Setting the volume per atom of SrTiAl2O6 (R32) by varying the pressure

We search for the pressure that sets the volume per atom of SrTiAl2O6 (R32) to 9.98 Å³ within 0.02 Å³. Each run uses r2SCAN in VASP. Calculations are available only at 0, 1.5, 3 and 6 GPa.

The initial setting is 3 GPa. It yields 9.90 Å³.
The current result is too low. It is known that pressure lowers the volume per atom. This points to 0 GPa, which yields 10.07 Å³.
A linear estimate from the last two runs points to about 1.6 GPa. We run the closest available setting, 1.5 GPa. This yields 9.98 Å³.
This agrees with the target within the tolerance, and the search ends.